One at a time, 13 crystals that contain gallium are calculated with HSE06 in VASP until one has a band gap of 5.47 eV, within 0.20 eV. The crystal structures come from an earlier relaxation with PBE.

Each candidate comes with a known mean atomic mass, listed below.

```
candidate	structure	mean atomic mass (u)
K3GaS3	P2_1/c	40.46
Al2GaSb3	P3m1	81.49
Al2GaP3	P3m1	36.10
ScGa2InO6	R3	39.52
ScGa2N3	P6_3mc	37.74
GaIn3Sb2As2	P-4m2	100.94
Al3Ga3PN5	P3m1	32.59
Ga2AsP	C2	61.34
ScGa3B4O12	R32	24.47
Ga2AsN	P3m1	57.09
AlGaInN3	Imm2	42.26
Al2GaAs2N	P3m1	47.92
Al4Ga2Sb3As2P	Pm	66.12
```

Earlier results for crystals that contain gallium show that those with a higher mean atomic mass mostly have lower values of band gap. This guides the choice.

The first result, for Al2GaAs2N, is 0.00 eV. The value is too low, so Al3Ga3PN5 is tried next for its lower mean atomic mass of 32.59 u. It gives 0.00 eV. Too low. Moving to a lower mean atomic mass, the next candidate is ScGa3B4O12 (24.47 u), which yields 5.60 eV. This is the crystal that was looked for, and the search ends.